The target is a Debye temperature of 158 K, with a tolerance of 9 K. We compute candidates from 11 crystals that contain bismuth one after the other, using PBEsol in the unnamed code. The table below lists the volume per atom of each candidate from earlier calculations.

| candidate | structure | volume per atom (Å³) |
|---|---|---|
| LaBiTeO2 | I4mm | 20.6 |
| AgPtBi2 | P-3m1 | 23.8 |
| NaMgBi | P4/nmm | 28.5 |
| NaBiSe2 | R-3m | 26.4 |
| Bi8TeSe3O8 | C2/m | 18.6 |
| Ba2SrCaAg4Bi4 | C2/m | 29.4 |
| CaCuBi | half-Heusler | 23.7 |
| LiMgBi | half-Heusler | 22.7 |
| In3Bi2P | P3m1 | 33.4 |
| MgBi2O6 | Pmn2_1 | 13.4 |
| Sc2BiF9 | Cmmm | 18.5 |

Among crystals that contain bismuth, a larger volume per atom has mostly gone together with a lower Debye temperature in earlier results, and the search makes use of this.

The first candidate is LiMgBi, and its Debye temperature comes out as 198 K. Too high. Next comes NaBiSe2, with a larger volume per atom of 26.4 Å³. We obtain 211 K. The result for NaBiSe2 moves away from the target, against the rule of thumb. The volume per atom is not all that counts. We continue the search. Since the result is too high, we go to a larger volume per atom: Ba2SrCaAg4Bi4, at 29.4 Å³, gives 190 K. The result lies above the target. We move to a larger volume per atom and choose In3Bi2P (33.4 Å³), which yields 161 K. This crystal matches the target of 158 K, and the search stops after four runs.